Finding the pressure that gives SrSe (rock salt) its target bulk modulus

The question for SrSe (rock salt) is at which pressure its bulk modulus reaches 62.4 GPa, within 2.0 GPa. We answer it with PBEsol calculations in Quantum ESPRESSO 7.5. Keep in mind that the calculations can only be done at 0, 2, 4 and 8 GPa.

We start at 0 GPa and get 46.5 GPa.

Run one was already at the end of the range, and the value was too low. That leaves one direction to go, so the next run used 4 GPa. Result: 62.5 GPa.

Good enough: it is inside the tolerance band around 62.4 GPa, so no further runs are needed.

Exactly 62.4 GPa would fall at about 3.97 GPa, going by interpolation between the runs.